Exercise: find the pressure for which the density of WMoN (R3m) equals 13.90 g/cm³ to within 0.01 g/cm³. We use AM05, as implemented in SIESTA 5.4.2. The allowed settings are 0, 1.5, 3, 4.5 and 6 GPa, and no others.

At 0 GPa, the calculation gives 13.73 g/cm³. We have a value that is too low. It is known that pressure raises the density. That points the search toward 3 GPa. With 3 GPa we obtain 13.84 g/cm³. We draw a straight line through the last two results. It meets the target near 4.6 GPa. We run at 4.5 GPa, the closest setting, and get 13.89 g/cm³. That is close enough to 13.90 g/cm³. No further run is needed.